**Tuning the density of BaVSe3 (P6_3/mmc) by biaxial strain in the (0001) plane**

To pin down the biaxial strain in the (0001) plane at which BaVSe3 (P6_3/mmc) had a density of 5.888 g/cm³, within 0.020 g/cm³, a series of MACE-MPA-0 runs was made in MACE 0.3.16. Only a fixed set of settings was available for the simulations: -3, -1.5, 0, +1.5 and +3 %.

The initial run was made at -1.5 % and gave 5.780 g/cm³. The value so far was too low. Since stretching a crystal usually lowers its density, the next run used -3 %, which gave 5.899 g/cm³.

This result fell within the tolerance, so no further runs were needed. In all, the search took two runs. Between the runs, the precise target of 5.888 g/cm³ corresponded to roughly -2.86 %.